The goal is to find which of 9 crystals of space group I-42d has a minimum direct gap of 1.112 eV, within 0.030 eV. The minimum direct gap is calculated with PBEsol in FLEUR MaX-R8.1, one candidate at a time. A relaxation with HSE06 was done first. The calculations here use the resulting structures.

The mean atomic mass is already known for every candidate. It is listed in the table below.

```
candidate,mean atomic mass (u)
CuBSe2,58.1
AlAgTe2,97.5
MgGeAs2,61.7
CdGeP2,61.7
GaAlAs2,61.6
AlCuSe2,62.1
ScCuS2,43.2
GeS2,45.6
AlAuTe2,119.8
```

The choice of candidate follows earlier results. For crystals of space group I-42d, the minimum direct gap mostly falls as the mean atomic mass rises.

1. The first candidate is ScCuS2. Its minimum direct gap comes out as 1.370 eV.
2. Since the value is too high, the search moves to a higher mean atomic mass. The next candidate is CuBSe2, with 58.1 u. It gives 1.351 eV.
3. The last result is above the target. So I looked for a higher mean atomic mass. AlCuSe2 has a mean atomic mass of 62.1 u and gives 0.894 eV.
4. The value lies below the target. A crystal with a lower mean atomic mass is therefore next. This is GaAlAs2, at 61.6 u. The result is 1.127 eV.

This crystal meets the target. No further candidates need to be checked.